The question was at which strain along [111] under uniaxial stress the uniaxial stress of Y3ZnTlP4 (P-43m) would be 0.368 GPa, with a tolerance of 0.030 GPa. It was answered by runs with PBE in GPAW. At no setting other than -1.6, -0.8, +0.8 and +1.6 % was a run possible.

Starting at −1.6 %, the calculation returned −0.271 GPa. It was known that more stretching needs more tensile stress. As the value was too low, +0.8 % was chosen next, and it gave 0.165 GPa. The straight line through the two most recent results crossed the target near +1.92 %. At +1.6 %, the nearest available setting, the result was 0.355 GPa. With this value inside the tolerance, the search was complete after three runs.